Reaching a target lattice parameter c for GaBN2 (R3m) by varying the pressure

To find the pressure for which the lattice parameter c of GaBN2 (R3m) equals 14.17 Å within 0.01 Å, we run a series of r2SCAN calculations in VASP. The calculations are limited to a fixed set of settings, namely 0, 5, 10 and 20 GPa.

A first calculation at 0 GPa yields 14.30 Å. It is well established that pressure usually shortens the lattice parameters. With the current value too high, the sensible next choice is 5 GPa, and it yields 14.23 Å. A linear estimate from the last two results puts the target near 9.3 GPa. We therefore run at 10 GPa, the closest available setting, and obtain 14.17 Å. With the result inside the tolerance around the target of 14.17 Å, the search is complete.

The table below lists all of these runs in the order in which they were made.

| pressure (GPa) | c (Å) |
|---|---|
| 0 | 14.30 |
| 5 | 14.23 |
| 10 | 14.17 |